## Biaxial strain in the (0001) plane needed for a given band gap in SrTiO3 (P6_3/mmc)

Target: a band gap of 1.69 eV ± 0.01 eV for SrTiO3 (P6_3/mmc). Setting varied: biaxial strain in the (0001) plane. Method: PBE, run in CP2K 2026.2. Only the settings 0, +1.2, +2.4 and +3.6 % are available for runs.

The search starts at 0 %, which gives 1.76 eV. With the first run at the edge of the range already too high, the remaining candidates all lie on one side. The next is +2.4 %, with 1.62 eV. By a straight line through the last two points, the target lies at about +1.2 %. +1.2 % is nearest and gives 1.69 eV. The target 1.69 eV is met within the tolerance, and the search ends.

In order, the runs were as follows.

| strain (%) | band gap (eV) |
|---|---|
| 0 | 1.76 |
| 2.4 | 1.62 |
| 1.2 | 1.69 |